Which of the crystals that contain fluorine has the wanted band gap

Among 9 crystals that contain fluorine, I looked for one with a band gap of 7.5 eV, within 0.2 eV. I calculated the band gap with rSCAN in VASP, one candidate at a time. Before these calculations, the crystal structures were relaxed with r2SCAN.

For all candidates the mean atomic mass was known beforehand, as listed here.

| candidate | structure | mean atomic mass (u) |
|---|---|---|
| CsKAl2F8 | P-4m2 | 31 |
| PbF2 | fluorite | 82 |
| KBe2BO3F2 | R32 | 17 |
| CaF2 | fluorite | 26 |
| BaCdAsF | P4/nmm | 86 |
| Cs4CdNi3F12 | R-3m | 52 |
| Ca3ZnF8 | Pm-3m | 28 |
| ZnF2 | fluorite | 34 |
| Cs4MnNi3F12 | R-3m | 50 |

I chose candidates using a trend from earlier results for crystals that contain fluorine. Within this group, a higher mean atomic mass is mostly accompanied by a smaller band gap.

For the first candidate, CaF2, I obtained 8.0 eV. To bring the value down, I turned to a crystal with a higher mean atomic mass. That was CsKAl2F8, at 31 u, which gave 7.5 eV. The value is close enough to 7.5 eV, so this crystal is the one I wanted, found after two runs.